## Finding the pressure that gives Zr3Ti5Si8 (Pmm2) the wanted lattice parameter a

This entry searches for the pressure at which the lattice parameter a of Zr3Ti5Si8 (Pmm2) is 3.7163 Å, allowing 0.0020 Å. PBE calculations in Quantum ESPRESSO 7.5 supply the values. Runs are possible only at the following settings: 0, 2, 4 and 6 GPa.

At 6 GPa the result is 3.6846 Å.

So far the result is too low. It is known that pressure usually shortens the lattice parameters. That points to 4 GPa as the next setting, and it gives 3.6928 Å.

A linear estimate from the last two points puts the target near -1.7 GPa. I run at 0 GPa, the closest setting, and get 3.7161 Å.

That is close enough to the target of 3.7163 Å, and the search stops after three runs.

For reference, here are all of these runs in the order they were carried out.

| pressure (GPa) | a (Å) |
|---|---|
| 6 | 3.6846 |
| 4 | 3.6928 |
| 0 | 3.7161 |